# Tuning the lattice parameter c of ScGaO3 (R32) by share of Ga replaced by Al

The target is a lattice parameter c of 13.977 Å for ScGaO3 (R32), with a tolerance of 0.020 Å. We vary the share of Ga replaced by Al and compute each setting with SevenNet-l3i5 in SevenNet. We restrict the calculations to the settings 0, 25, 50, 75 and 100 %, since the setup admits no others.

The first run, at 100 %, gives 13.708 Å. The value from the first run is too low. That run used an extreme setting, so the search moves to the one side left open and tries 75 %. The result is 13.805 Å. A straight line through the two latest runs points to about 31 %. The closest available setting, 25 %, returns 13.985 Å. This is close enough to the target of 13.977 Å, and the protocol ends after three runs.